Calculations with PBE (Quantum ESPRESSO) are used to find the strain along [110] under uniaxial stress that brings the transverse strain of KNiF3 (cubic perovskite) to 0.502 %, within 0.060 %. Calculations are available only at the following settings: -2.4, -1.2, +1.2 and +2.4 %.

The first setting, -1.2 %, yields 0.381 %.

The result so far is too low. Given that a crystal that is stretched in one direction usually shrinks across it, -2.4 % is chosen next and yields 0.693 %.

No available setting reproduces 0.502 % within the tolerance. The results for -2.4 % and -1.2 %, which are neighbours, lie on either side of it. Of the two, -1.2 % is closer, at 0.381 %. A linear estimate between them gives about -1.7 %.